## Dependence of the in-plane stress of NbPt2Mo (Pm) on biaxial strain in the (001) plane

To locate the biaxial strain in the (001) plane that brings the in-plane stress of NbPt2Mo (Pm) to -3.929 GPa (tolerance 0.050 GPa), we carried out a series of r2SCAN calculations with VASP. Calculations are available only at the following settings: -2, -1, +1 and +2 %.

The search started at +1 % with a result of 3.806 GPa. It is known that more stretching needs more tensile stress. As the value so far was too high, the search moved to -2 %, where the result was -4.028 GPa. The runs at -2 % and +1 % enclose the target, and the next run, at -1 %, gives -3.909 GPa. The result is within the tolerance, so no further runs were required. The exact target of -3.929 GPa corresponds, by interpolation between the runs, to about -1.17 %.